For GeSiC2 (P-4m2), we search for the biaxial strain in the (100) plane that gives a strain normal to the plane of 0.4 % within 0.1 %. The calculations use PBEsol in Quantum ESPRESSO 7.5. Calculations are possible at -2, -1, +1 and +2 % and at no intermediate or further settings.

The search begins at +2 %, where the result is −0.6 %. The current result is too low. It is known that a crystal that is stretched in a plane usually gets thinner across it. The search accordingly steps to +1 %, where the value becomes −0.3 %. Drawing a straight line through the last two results, we expect the target at about −1.3 %. The nearest setting, −1 %, yields 0.4 %. This lies within the tolerance of the target, so the search ends.